I have 13 crystals of space group P3m1 that contain sulfur to choose from, and I want one with a minimum direct gap of 3.281 eV within 0.100 eV. I compute the minimum direct gap for one candidate at a time, with PBE0 in VASP 6.6.1. For the structures I used geometries previously relaxed with PBE. The mean atomic mass of each candidate is already known and is listed below.

| candidate | mean atomic mass (u) |
|---|---|
| Cd2SeS | 84 |
| Hg4TeSe2S | 140 |
| MgZn2S3 | 42 |
| Hg3SeS2 | 124 |
| CdHgTeS | 118 |
| Zn4TeSe2S | 72 |
| MgCd3Te2S2 | 85 |
| MgZn3Se2S2 | 55 |
| CdPbSeS | 108 |
| MgZn5S6 | 45 |
| MgCd3Se2S2 | 73 |
| Zn5PbS6 | 61 |
| Zn6TeS5 | 57 |

Earlier results for crystals of space group P3m1 that contain sulfur indicate that the minimum direct gap tends to be smaller when the mean atomic mass is higher, so I chose candidates with this in mind.

First I calculated CdHgTeS, and the minimum direct gap is 0.506 eV.

The value is too low. So the next pick is MgZn5S6, whose mean atomic mass is lower, at 45 u. It gives 4.024 eV.

Drawing a straight line through the two latest results suggests a mean atomic mass of roughly 60 u. The closest remaining crystal is Zn5PbS6, at 61 u, which yields 2.687 eV.

A straight line through the last two results puts the target at a mean atomic mass of about 54 u. Of the remaining candidates, MgZn3Se2S2 comes nearest (55 u), and it gives 3.338 eV.

This is the crystal I was looking for, so the search ends after four runs.